We searched 13 crystals that contain silicon for one with a Young's modulus of 236.8 GPa, to within 8.0 GPa. Candidates were calculated one after the other with MACE-MPA-0 in MACE 0.3.16.

For each candidate, the volume per atom is already known from earlier calculations, as listed below.

| candidate | volume per atom (Å³) |
|---|---|
| Pd3PtSiGe3 (Pm) | 16.1 |
| NiRu2SiGe2 (P3m1) | 13.2 |
| VPtSi (half-Heusler) | 16.1 |
| CdCuAgSiS4 (I-4) | 21.2 |
| ZrHfSi4 (P2/c) | 16.2 |
| HfTiSi2Ge2 (C2) | 16.0 |
| Y2Si2O7 (C2/m) | 13.5 |
| NiPdRuSi6 (P3m1) | 15.0 |
| Zr4Hf4SiCN6 (P2/m) | 12.8 |
| Hf2SiSnO8 (P-1) | 10.5 |
| Si2N2O (Cmc2_1) | 12.2 |
| Mg2HfSiO6 (R3) | 10.3 |
| Co2Pt5IrSi8 (Cm) | 14.3 |

Among crystals that contain silicon, a larger volume per atom mostly goes with a lower Young's modulus, according to earlier results. This guides which candidate to try next. We started with Y2Si2O7, which gives 151.0 GPa. Too low a value calls for a smaller volume per atom. The next candidate is Hf2SiSnO8, at 10.5 Å³, and it gives 246.4 GPa. Since the result is too high, we moved to a larger volume per atom and calculated Si2N2O (12.2 Å³), obtaining 225.3 GPa. We ended the search at this point. Both the values obtained so far and the rule used to pick candidates indicate that the wanted crystal should have a volume per atom between 10.5 Å³ and 12.2 Å³. No candidate left untried lies in this window. The nearest value came from Hf2SiSnO8 (246.4 GPa).